At what pressure does the minimum direct gap of GaB2PN2 (P3m1) reach 1.98 eV, within 0.01 eV? Calculations with TASK in GPAW were used to find out. The geometries used here come from an earlier relaxation with LDA, not with the method that produced the tabulated values. Calculations are available only at the following settings: 0, 5, 10 and 15 GPa.

The first run, at 0 GPa, gives 1.72 eV.

The first run sat at one end of the available settings and its value came out too low. That leaves only the settings on one side, so the next run uses 5 GPa, which gives 1.82 eV.

From the last two runs, a linear estimate places the target at about 13.0 GPa. At 15 GPa, the closest available setting, the result is 1.97 eV.

The run at 15 GPa gives 1.97 eV, which lies within tolerance of the target, so the search stops after three runs.